At what biaxial strain in its plane does the film height of ZrCl (single layer) come to 5.786 Å? A result within 0.005 Å is accepted, and each run is made with PBEsol in GPAW 26.7.0. Calculations can be carried out at the following settings only: -0.8, 0, +0.8 and +1.6 %.

A starting value of 5.819 Å is obtained at 0 %. A value above the target is obtained, and a second point is needed to see the trend. At +0.8 %, the result is 5.783 Å. The result agrees with the target within the tolerance, so the search is stopped after two runs. If the results are interpolated, exactly 5.786 Å is expected at about +0.733 %.